Search among crystals of space group F-43m that contain nitrogen for a target maximum zone-centre phonon frequency without LO shift

This report covers a search among 12 crystals of space group F-43m that contain nitrogen for a maximum zone-centre phonon frequency without LO shift of 843.7 cm⁻¹ within 10.0 cm⁻¹. Each candidate is calculated separately with PBEsol in VASP 6.6.1.

For each candidate, the bulk modulus from earlier calculations is as follows.

| candidate | bulk modulus (GPa) |
|---|---|
| TiSi5N8 | 286.1 |
| TiSi4GeN8 | 274.3 |
| Hf5SiN8 | 238.3 |
| ZrSi5N8 | 269.4 |
| GeSn5N8 | 182.2 |
| HfSi5N8 | 275.0 |
| HfSi4GeN8 | 264.5 |
| Zr5SiN8 | 222.9 |
| ZrSi4GeN8 | 259.1 |
| Si5CN8 | 314.4 |
| Si5SnN8 | 274.6 |
| Si4GePbN8 | 247.2 |

The choice of candidates follows a trend seen earlier for crystals of space group F-43m that contain nitrogen. Where the bulk modulus is higher, the maximum zone-centre phonon frequency without LO shift is mostly higher as well.

First candidate: ZrSi4GeN8. Calculated maximum zone-centre phonon frequency without LO shift: 1020.3 cm⁻¹. The result is too high. GeSn5N8, with a lower bulk modulus (182.2 GPa), follows and gives 760.6 cm⁻¹. Below target. The next candidate, Zr5SiN8, has a higher bulk modulus of 222.9 GPa and returns 799.6 cm⁻¹. Too low. Moving to a higher bulk modulus, Hf5SiN8 (238.3 GPa) is calculated and yields 839.7 cm⁻¹. The search ends with Hf5SiN8, which gives 839.7 cm⁻¹. Four runs were needed.